**Finding the share of Cd replaced by Co that gives CdO (rock salt) a chosen lattice parameter a**

For CdO (rock salt), what share of Cd replaced by Co gives a lattice parameter a of 4.65 Å within 0.02 Å? Calculations with PBEsol, done in VASP 6.6.1, will tell us. Runs were not possible at arbitrary settings. We could use 0, 25, 50, 75 and 100 % and no others.

At 0 %, the starting point, the calculation yields 4.71 Å. With the starting setting at one extreme and its result too high, the remaining options all lay in one direction. Following that direction, 25 % was run next and gave 4.61 Å. No available setting gives a result within the tolerance. The neighbouring settings 0 % and 25 % bracket the target of 4.65 Å, yet both miss it. Of the two, 25 % comes closest, at 4.61 Å. Interpolating linearly between them, we would expect the target near 15 %.